# Finding a crystal with a given band gap among crystals of four elements

Aim: among 13 crystals of four elements, find one with a band gap of 1.4 eV, within 0.1 eV. Candidates are calculated one by one with HSE06 in VASP 6.6.1. Structures: relaxed with r2SCAN before these calculations.

The mean atomic mass is already known for each candidate:

```
candidate            mean atomic mass (u)
MgZn3Te2Se2 (P3m1)                     79
Ba2ZrSnO6 (Fm-3m)                      58
MgAg2SnS4 (Ama2)                       61
Al4Cu4Se7S (Imm2)                      59
Mg4HfTiSe8 (P222_1)                    68
AlGa2Ag3O6 (C2/m)                      49
AlGaIn2O6 (Cm)                         42
CaZrPI (R3m)                           72
Mg2Zn2CdTe5 (I-4m2)                    93
Ga3In2SbAs4 (R3m)                      86
Al7Co3Ni2Pt2 (P2/m)                    62
ZnBeSn2As4 (I-4)                       76
Li2MoGeO6 (R-3)                        28
```

Earlier results for crystals of four elements show that a higher mean atomic mass mostly goes with a smaller band gap. This guides the choice of the next candidate.

1. Run 1: CaZrPI. Result 0.0 eV.
2. A lower mean atomic mass should raise the result. Candidate Al4Cu4Se7S (59 u) gives 2.0 eV.
3. Straight-line estimate: mean atomic mass 63 u. Next: Al7Co3Ni2Pt2, at 62 u. Result 0.0 eV.
4. Being below the target, this result points to a crystal with a lower mean atomic mass. MgAg2SnS4, whose mean atomic mass is 61 u, gives 1.5 eV.

This crystal meets the target within tolerance, found after four runs. End of search.